A target transverse speed of sound among crystals that contain sodium

I searched 9 crystals that contain sodium for a transverse speed of sound of 1.84 km/s, allowing 0.10 km/s either way, calculating one candidate at a time with SevenNet-l3i5 in SevenNet 0.13.0. The table below gives the known mean atomic mass of every candidate.

| candidate | structure | mean atomic mass (u) |
|---|---|---|
| NaAlO2 | R-3m | 20 |
| Na3Ga2Tl3N6 | P-6 | 65 |
| NaLiTaNbO6 | C2 | 40 |
| NaReO4 | I4_1/a | 46 |
| NaCuF2 | P4/mmm | 31 |
| NaLaZr2O6 | P4/mmm | 44 |
| NaLiAl2O4 | C2/m | 18 |
| NaLaHf2O6 | P4/mmm | 61 |
| Na4SiGeS6 | Cm | 32 |

The choice of candidates follows earlier results for crystals that contain sodium: there, those whose mean atomic mass is higher mostly have a transverse speed of sound that is lower.

The first candidate was NaLaHf2O6. Its transverse speed of sound came out as 3.30 km/s.

That is too high, so I moved to a crystal with a higher mean atomic mass: Na3Ga2Tl3N6, at 65 u. It gave 1.90 km/s.

That matches the target of 1.84 km/s within the tolerance, which makes this crystal the one sought. The search took two runs.